We look for the pressure that brings the volume per atom of Na6GeS (P-6m2) to 24.813 Å³, allowing a tolerance of 0.200 Å³. The calculations use PBE in GPAW 26.7.0. Calculations are available only at 0, 1, 2 and 4 GPa, so the answer has to be one of these settings.

At 0 GPa, the starting point, the result is 26.033 Å³. The value so far is too high. Since pressure lowers the volume per atom, the next setting to try is 2 GPa, which gives 23.836 Å³.

From a straight line through the two latest points, the target should lie at roughly 1.1 GPa. A run at 1 GPa, the nearest setting to this, yields 24.816 Å³. This lies within the tolerance, so 24.813 Å³ counts as reached after three runs in total.